Finding the pressure that gives WO3 (Pbcn) the wanted density

We look for the pressure that gives WO3 (Pbcn) a density of 7.033 g/cm³, within 0.060 g/cm³. Each run is a PBEsol calculation in the unnamed code. Pick the setting from this list: 0, 4, 8 and 12 GPa. Other values cannot be run.

The first run is at 4 GPa. It gives 7.616 g/cm³.

The current value is too high. Because pressure raises the density, the next setting is 0 GPa. This run gives 7.035 g/cm³.

The result is within the tolerance. The search is done.